Finding the biaxial strain in the (100) plane at which TaNbAsP (Imm2) attains a chosen volume per atom

This section concerns the biaxial strain in the (100) plane needed for the volume per atom of TaNbAsP (Imm2) to reach 16.366 Å³, within a tolerance of 0.020 Å³. I ran PET-MAD-S 1.6 calculations in UPET 0.3.1 at successive settings. Calculations can be carried out only at the following settings: -2.4, -1.6, -0.8 and 0 %.

I began at 0 % and obtained 16.682 Å³. The value obtained so far was too high. Since stretching a crystal usually gives it more volume, I chose -0.8 % as the next setting, which gave 16.520 Å³.

A straight line through the last two runs reaches the target at about -1.56 %. The nearest available setting is -1.6 %, which gave 16.364 Å³. This is close enough to 16.366 Å³ to fall within the tolerance, so no further runs were needed.